**Selection of a crystal with a given volume per atom from crystals of two elements**

Which of 12 crystals of two elements has a volume per atom of 21.689 Å³, within 0.400 Å³? The volume per atom is calculated with PBE in the unnamed code, one candidate at a time. The candidates are listed below together with their known mean atomic mass.

```
candidate,structure,mean atomic mass (u)
SiC2,Immm,17
VCd,WC type,82
WSb,NiAs type,153
RbH3,Cmmm,22
Ga2P3,Pm-3m,46
GaS2,P6/mmm,45
Si2N,Immm,23
GaN2,P6/mmm,33
TlBr,rock salt,142
NaF,NiAs type,21
Ir3F,Cu3Au type,149
Zr2H3,P6/mmm,37
```

Earlier results for crystals of two elements show that a higher mean atomic mass mostly goes with a larger volume per atom. This is used to guide the choice of candidates.

A first calculation is made for Ir3F, giving 14.193 Å³. Too low a value calls for a higher mean atomic mass, and WSb, with 153 u, is calculated next, yielding 21.841 Å³. The crystal looked for is thus identified, its result matching the target of 21.689 Å³.